The aim here is to find the strain along [001] under uniaxial stress at which Ta2Nb4AsP5 (Imm2) has a density of 8.132 g/cm³, give or take 0.006 g/cm³, using calculations with r2SCAN in VASP. Only certain settings are open to the calculations here, namely 0, +1, +2 and +3 %.

The opening run is made at 0 % and returns 8.253 g/cm³. At this point the value is too high. It is well established that stretching a crystal usually lowers its density, so +1 % is the sensible next step. It gives 8.213 g/cm³. If the last two results are joined by a straight line, the target lies at about +3.0 %. The nearest setting available, +3 %, gives 8.133 g/cm³. The result is within the tolerance, so the search finishes after three runs.